Screening crystals of space group I4mm that contain bromine by band gap

There are 9 crystals of space group I4mm that contain bromine to choose from, and the one wanted has a band gap of 1.88 eV, to within 0.10 eV. Its band gap is found by calculations with HSE06@PBE in GPAW, done for one candidate after another. A separate method, PBEsol, was used to relax the crystal structures before these calculations were made. Each candidate's mean atomic mass is known in advance and appears in the table below.

| candidate | mean atomic mass (u) |
|---|---|
| Sr4H4BrCl3 | 45.1 |
| BaBiBrO2 | 91.6 |
| Rb2SnBrCl5 | 60.8 |
| K3NaBr2O | 45.2 |
| Cs2Tl2BrCl5 | 93.2 |
| Cs2SnBr5Cl | 91.1 |
| Cs2AgBiIBr5 | 110.9 |
| Cs2AgBiI5Br | 129.7 |
| Cs2NaLaBr5Cl | 86.3 |

Earlier results for crystals of space group I4mm that contain bromine show that those with a higher mean atomic mass mostly have a lower value of the band gap. This was used to guide the choice of candidates.

1. For the first candidate, Cs2AgBiI5Br, the calculated band gap is 1.40 eV.
2. The result lies below the target, so Cs2AgBiIBr5 is tried next, as its mean atomic mass is lower (110.9 u). It gives 1.83 eV.

The result is within the tolerance, which means this crystal is the answer, found after two runs.